## Finding the biaxial strain in the (001) plane that gives SiGe (Cm) the wanted volume per atom

We look for the biaxial strain in the (001) plane at which SiGe (Cm) has a volume per atom of 22.135 Å³, within 0.030 Å³, and run CHGNet 0.3.0 calculations in the chgnet package to find it. Only 0, +1, +2 and +3 % are available as settings for the runs.

We start at 0 % and get 22.063 Å³. So far the result is too low. We know that stretching a crystal usually gives it more volume, so the next run uses +1 % and gives 22.205 Å³. No setting reaches 22.135 Å³ within the tolerance. The target lies between the results for 0 % and +1 %, but neither comes close enough. The closest is +1 %, with 22.205 Å³. A straight line between the two results reaches 22.135 Å³ at about +0.5 %.